Our target is a minimum direct gap of 0.99 eV for ZrSe3 (P2_1/m), with a tolerance of 0.01 eV. The setting we vary is the strain along [010] under uniaxial stress, and each run uses r2SCAN+D3(BJ) in GPAW 26.7.0. In this workflow the setting can take the values -1, 0, +1 and +2 % and nothing in between.

A first run at +2 % yields 1.06 eV. The first run used the setting at one end of the available range, and its result was too high. That leaves only the settings on one side, so the workflow moves on to 0 %, which gives 0.90 eV. The linear estimate from the last two runs is about +1.1 %, so the next run is at +1 %, the nearest available setting. It gives 0.99 eV. That is close enough to 0.99 eV to fall within the tolerance, and the search stops after three runs.